## Screening films with (001) faces by ionisation energy

The task: find, among 12 films with (001) faces, a crystal whose ionisation energy is 4.601 eV, within 0.100 eV. Each candidate gets its own r2SCAN calculation in VASP. We already know the band gap of each candidate from previous calculations. The values are as follows.

| candidate | crystal structure | film | band gap (eV) |
|---|---|---|---|
| MgZnO2(001) | I4_1/amd | 4.3 Å | 1.772 |
| TaAlO4(001) | P2/c | 4.9 Å | 3.183 |
| OsS2(001) | Pa-3 | 11.2 Å | 0.692 |
| LiNbO3(001) | C2/c | 4.9 Å | 3.400 |
| AgCl(001) | rock salt | 22.2 Å | 1.484 |
| SiGe(001) | C2/c | 7.2 Å, H-capped | 1.193 |
| KTcO4(001) | I4_1/a | 6.3 Å | 3.854 |
| LuAgSe2(001) | P2_12_12_1 | 13.4 Å | 1.703 |
| NaReO4(001) | I4_1/a | 8.7 Å | 3.872 |
| BaWO4(001) | I4_1/a | 12.5 Å | 5.000 |
| NaH(001) | rock salt | 14.3 Å | 3.838 |
| LiInSi2O6(001) | C2/c | 7.6 Å | 2.148 |

Among films with (001) faces, a larger band gap mostly goes with a higher ionisation energy, according to earlier results. This guides our next pick. We start with LuAgSe2(001), whose ionisation energy comes out at 6.148 eV. Too high. A smaller band gap should help, so we try SiGe(001) (1.193 eV) and get 4.677 eV. That value matches the target, 4.601 eV, and the search ends after two runs.